# On the pressure required for a chosen volume per atom in LaNbAlPbO6 (F-43m)

For LaNbAlPbO6 (F-43m), we seek the pressure that yields a volume per atom of 12.28 Å³ to within 0.06 Å³, by means of MACE-MPA-0 calculations in MACE. The settings considered here are limited to 0, 5, 10 and 20 GPa.

Starting at 0 GPa, we obtain 12.44 Å³. The result to date is too high. It is established that pressure lowers the volume per atom, so the search continues with 10 GPa, for which a value of 11.86 Å³ is obtained.

A straight line through the last two runs reaches the target at approximately 2.8 GPa. The nearest available setting, 5 GPa, gives 12.13 Å³. The search terminates without success. The settings 0 GPa and 5 GPa, which are neighbours in the available range, bracket 12.28 Å³ without either meeting the tolerance. Of these, 5 GPa comes closest, with 12.13 Å³, and linear interpolation suggests approximately 2.6 GPa.

For reference, the complete set of runs is given below in order of execution.

| pressure (GPa) | volume per atom (Å³) |
|---|---|
| 0 | 12.44 |
| 10 | 11.86 |
| 5 | 12.13 |